**Selecting among crystals of space group R-3m by effective hole mass**

The search asks which of 13 crystals of space group R-3m has an effective hole mass of 2.08 mₑ, within 0.05 mₑ. The effective hole mass is calculated with PBE in Quantum ESPRESSO, one candidate at a time. Earlier calculations give the minimum direct gap of each candidate, and these values are listed in the following table.

| candidate | minimum direct gap (eV) |
|---|---|
| YSc2In2N5 | 1.83 |
| SiGe5N8 | 2.13 |
| MgGeN2 | 2.68 |
| Hf3Si3N8 | 1.91 |
| Mg6ZnO7 | 3.40 |
| Cu7AgO4 | 0.37 |
| NaYSe2 | 2.78 |
| ZnSiN2 | 2.72 |
| Mg6ZnS7 | 2.23 |
| CsKBr2 | 4.23 |
| Sr2SeO | 2.26 |
| Na2HCl | 4.06 |
| Sc4InN5 | 1.43 |

Earlier results for crystals of space group R-3m show that those with a larger minimum direct gap mostly have a larger effective hole mass, and this guided the choice of candidates.

A first calculation, for Mg6ZnO7, returns 1.73 mₑ. Since the value lies below the target, the search moves to a larger minimum direct gap and takes Na2HCl (4.06 eV), which yields 2.08 mₑ. This crystal is therefore the one the search was looking for, found after two runs.